This protocol describes a search through 10 crystals that contain carbon for a density of 6.4 g/cm³, within 0.3 g/cm³. The candidates are calculated one by one with UPET at the PET-OMat-S level. Before the search, the mean atomic mass of each candidate is available. The values are these:

| candidate | mean atomic mass (u) |
|---|---|
| WMoC (Pna2_1) | 97.3 |
| Zr2HfC (P6_3/mmc) | 93.2 |
| TiTaVC2 (R3m) | 60.8 |
| TiMoC2 (P-3m1) | 42.0 |
| NbW2CN2 (Pm) | 83.4 |
| HfTaSi8C10 (Cm) | 35.2 |
| CrW2MoC4 (Cm) | 70.5 |
| WMoSi2C4 (P3m1) | 48.0 |
| Ta2C (P-31m) | 124.6 |
| ZrHf6C4N3 (R3m) | 89.4 |

Earlier results for crystals that contain carbon show that those with a higher mean atomic mass mostly have a higher density. This guides the choice of the next candidate. For HfTaSi8C10, the first candidate, the density is 5.1 g/cm³. The result is below the target. We therefore choose a candidate with a higher mean atomic mass, namely WMoSi2C4 (48.0 u), and obtain 6.8 g/cm³. From a linear estimate through the two most recent results, the target should lie at a mean atomic mass of about 45.0 u. The next candidate is TiMoC2, with 42.0 u, and it gives 6.5 g/cm³. This value matches the target of 6.4 g/cm³, so the crystal is the one sought, and we stop here.